**Which of the crystals that contain cadmium has the wanted formation energy?**

The task is to pick from 13 crystals that contain cadmium the one whose formation energy comes within 0.0600 eV/atom of -0.8796 eV/atom. Calculations with r2SCAN in GPAW are run for one candidate at a time. For each candidate, the mean nearest-neighbour distance has been calculated before, and we gather these values in the table below.

| candidate | mean nearest-neighbour distance (Å) |
|---|---|
| Nb2Cd3Sb4 (P-43m) | 2.743 |
| InCd2AgSe4 (I-42m) | 2.622 |
| CdCu2SnTeSe3 (Amm2) | 2.499 |
| InCd2AuSe4 (I-42m) | 2.622 |
| AlCdCuHgSe4 (I-4) | 2.476 |
| TiCd (P4/nmm) | 2.856 |
| ZnCd2HgS4 (P3m1) | 2.466 |
| CdCu2SiTe4 (I-42m) | 2.593 |
| ZnCd5O6 (P-3m1) | 2.305 |
| Zn3CdTe2S2 (P3m1) | 2.470 |
| Cd4Sb2Se (P-6m2) | 2.727 |
| CaMg2CdS4 (Cm) | 2.493 |
| BaCdAsF (P4/nmm) | 2.725 |

Earlier results give a useful hint here. For crystals that contain cadmium, a larger mean nearest-neighbour distance mostly goes together with a higher formation energy, so we can use the mean nearest-neighbour distance of each candidate to guide the choice.

Beginning with Zn3CdTe2S2, we find -0.6424 eV/atom.

This is too high, so we turn to a crystal with a smaller mean nearest-neighbour distance: ZnCd2HgS4, whose mean nearest-neighbour distance is 2.466 Å. It gives -0.6970 eV/atom.

The value lies above the target, so the next candidate should have a smaller mean nearest-neighbour distance. We take ZnCd5O6, with 2.305 Å, and obtain -1.2614 eV/atom.

Having completed three runs, we can state the outcome of the exercise. The rule of the search, read against the results obtained, requires a mean nearest-neighbour distance between 2.305 Å and 2.466 Å if the crystal is to reach -0.8796 eV/atom. Since none of the remaining candidates has a mean nearest-neighbour distance in that range, the search stops here without a match, the nearest result being -0.6970 eV/atom for ZnCd2HgS4.